Finding a crystal with a target electron affinity among films with (0001) faces

We searched 9 films with (0001) faces for one with an electron affinity of 3.766 eV, to within 0.090 eV. Candidates were calculated one after the other with LAK in VASP. The crystal structures used here had been relaxed beforehand with PBE. Earlier calculations give the band gap of every candidate. These values are collected in the table below.

| candidate | crystal structure | film | band gap (eV) |
|---|---|---|---|
| Mg2TiSiO6(0001) | – | 9 Å, Si at the surface | 4.014 |
| Lu2SO2(0001) | – | 12 Å, S at the surface | 2.908 |
| SiO2(0001) | P3_221 | 5.5 Å | 4.034 |
| Rh2S3(0001) | R-3c | 5.3 Å | 0.174 |
| Lu2SeO2(0001) | – | 12 Å, Se at the surface | 1.523 |
| Al2O3(0001) | R-3c | 8.7 Å | 5.442 |
| Lu2O3(0001) | – | 12 Å, O at the surface | 4.524 |
| Si3N4(0001) | P6_3/m | 4.4 Å | 1.659 |
| Sn3N4(0001) | P6_3/m | 3.5 Å | 1.440 |

The choice is guided by earlier results for films with (0001) faces: those with a larger band gap mostly have a smaller electron affinity.

1. A first calculation for SiO2(0001) gives 4.632 eV.
2. Too high a value calls for a larger band gap. The next candidate is Al2O3(0001), at 5.442 eV, and it gives 1.600 eV.
3. The linear estimate based on the last two results is a band gap of about 4.436 eV. We therefore calculated Lu2O3(0001), whose band gap of 4.524 eV is the closest among those left, and obtained 2.549 eV.

The search did not yield a suitable crystal for the target of 3.766 eV. Based on the values obtained and the rule used to choose candidates, such a crystal should have a band gap between 4.034 eV and 4.524 eV. There is no untried candidate in this range. The nearest value was that of SiO2(0001), 4.632 eV.